**A search of crystals that contain nitrogen for a given density of states near the Fermi level**

The task is to find a crystal with a density of states near the Fermi level of 0.483 states/eV per atom, within 0.020 states/eV per atom, among 17 crystals that contain nitrogen. The density of states near the Fermi level of each candidate is computed separately with PBE in SIESTA 5.4.2.

Values of volume per atom for the candidates, known from earlier calculations, are given in the table.

```
candidate          volume per atom (Å³)
Al4SbAs2N (Pm)                   21.053
Al3AsN2 (P3m1)                   14.058
TaCrN2 (Pmm2)                     9.626
TaW2N3 (R32)                     10.582
TiW2CN2 (P-6m2)                  10.244
VWN (P4/nmm)                     11.329
Ti4Nb2CN (P-3m1)                 14.280
NbMoN2 (Pmm2)                    10.584
WMoN2 (Imm2)                     10.305
AuGeN (P6_3mc)                   15.348
Zr2HfAlN4 (I-4m2)                11.423
NbCr2WN2 (P4mm)                  11.063
Li2Cd2AsN (R3m)                  17.182
ZrHfN2 (P4/mmm)                  12.006
HfTiN2 (R3m)                     13.515
HfNbCN (P4/mmm)                  11.655
Nb4Si2CN (P-3m1)                 13.949
```

Earlier results for crystals that contain nitrogen show that those with a larger volume per atom mostly have a lower density of states near the Fermi level. This guides the choice of the next candidate.

For VWN, the first candidate, the calculation gives 0.435 states/eV per atom. This is too low, so a crystal with a smaller volume per atom is tried next: NbMoN2, whose volume per atom is 10.584 Å³. It gives 0.403 states/eV per atom. The result for NbMoN2 moved away from the target, against the rule of thumb. The volume per atom is therefore not the only factor. The search continues. Since the value is too low, we choose TaCrN2, with a smaller volume per atom of 9.626 Å³. The calculation gives 0.479 states/eV per atom. The condition is satisfied, and the search is complete after three runs.